# The mean nearest-neighbour distance of MoSe2 (P6_3/mmc) as a function of biaxial strain in the (0001) plane

For MoSe2 (P6_3/mmc), we seek the biaxial strain in the (0001) plane giving a mean nearest-neighbour distance of 2.529 Å, with a tolerance of 0.001 Å, from PBE+D3(BJ) calculations carried out in GPAW 26.7.0. Calculations are available only at 0, +0.5, +1 and +1.5 %.

The first run, at 0 %, gives 2.526 Å.

It is known that stretching a crystal usually moves its atoms apart. As the result was too low, the search moved to +0.5 % and obtained 2.529 Å. The result meets the target of 2.529 Å within the tolerance, ending the search after two runs.